## Choosing the pressure that gives ZnHg6S7 (I-4m2) a target density

The task in this exercise is to find the pressure that brings the density of ZnHg6S7 (I-4m2) to 7.50 g/cm³, to within 0.01 g/cm³, using Stillinger-Weber as implemented in LAMMPS 22 Jul 2025. Calculations are available only at the following settings: 0, 0.5, 1 and 2 GPa.

At 0 GPa, the first result is 7.29 g/cm³.
The value so far is too low. Because pressure raises the density, the next setting should lie on the side this indicates, so we try 1 GPa. It gives 7.40 g/cm³.
Fitting a straight line to the last two results puts the target at roughly 1.91 GPa. Running at 2 GPa, the nearest setting, gives 7.49 g/cm³.
With 7.49 g/cm³ at 2 GPa, the target is met. In total, three runs were needed.